Choosing the biaxial strain in the (110) plane that gives Ba3Sr5Ti8O24 (P4/mmm) a target mean nearest-neighbour distance

We want the biaxial strain in the (110) plane that brings the mean nearest-neighbour distance of Ba3Sr5Ti8O24 (P4/mmm) to 2.1478 Å, with a tolerance of 0.0020 Å. To find it, we run calculations with rigid-ion Morse in LAMMPS 22 Jul 2025 at several settings. Keep in mind that results can be obtained for -1.5, 0, +1.5 and +3 % only, so those are the settings we can check.

We start at 0 %. The result is 2.1310 Å. The value so far is too low. Since stretching a crystal usually moves its atoms apart, the next setting should be +1.5 %. It gives 2.1429 Å. That step helped but fell short. Going on to +3 % gives 2.1491 Å. We are within the tolerance now, and the search stops.